Which of 10 crystals that contain aluminium has a formation energy of -0.639 eV/atom, within 0.050 eV/atom? We calculate the formation energy one candidate at a time with PET-OMAD-S in UPET.

Known values of the mean nearest-neighbour distance, taken from earlier calculations, are given for all candidates in the table.

| candidate | structure | mean nearest-neighbour distance (Å) |
|---|---|---|
| AlInS3 | Cm | 2.377 |
| Al7Si | P4/mmm | 2.807 |
| ZnAl2Se4 | I-4 | 2.413 |
| Ta2AlCu | Pmmm | 2.721 |
| Sc2Al3GaN6 | Cm | 2.053 |
| Li2AlGaTe4 | I-4 | 2.649 |
| Hf4AlC3 | P6_3/mmc | 2.340 |
| Y3Al2BN6 | P3m1 | 1.916 |
| Al2Ga2AsN3 | Pm | 1.978 |
| YSc2Al2InN6 | P1 | 1.977 |

Earlier results for crystals that contain aluminium show that those with a larger mean nearest-neighbour distance mostly have a higher formation energy. This guides the choice of candidates. A first run on Sc2Al3GaN6 yields -1.329 eV/atom. Since the result falls short, the next pick has a larger mean nearest-neighbour distance: Li2AlGaTe4 at 2.649 Å, yielding -0.621 eV/atom. Li2AlGaTe4 meets the target with -0.621 eV/atom, after two runs.